One candidate at a time, the mean nearest-neighbour distance is calculated with PBEsol in the unnamed plane-wave code until one of 14 crystals that contain antimony gives 2.8741 Å within 0.0300 Å. Known in advance for all candidates: the mean atomic mass.

```
candidate   structure  mean atomic mass (u)
Sr3Si2Sb4        C2/c                    90
GaIn3Sb2N2         Pm                    86
LuY3Ni4Sb4      P-43m                    97
Lu3Sb5O12       I-43m                    66
Ga6SbAs4P        P3m1                    73
BiSb              R3m                   165
NaCdSb           Pnma                    86
TaSbS2          P-6m2                    92
GaAuPdSb         P3m1                   124
SrPtSb          P-6m2                   135
Al4SbP3            Cm                    40
Ga6Sb3As2P         Pm                    80
In2Ag2SnSb      P-4m2                   114
Na4Mg4SbP3         Cm                    34
```

For crystals that contain antimony, mean atomic mass and mean nearest-neighbour distance have mostly risen together in earlier results: a higher mean atomic mass, a larger mean nearest-neighbour distance. Candidates are picked accordingly.

Run 1: LuY3Ni4Sb4. Result 2.6980 Å. A higher mean atomic mass should raise the result. Candidate In2Ag2SnSb (114 u) gives 2.8724 Å. The target was 2.8741 Å, and this crystal meets it. Search stopped after two runs.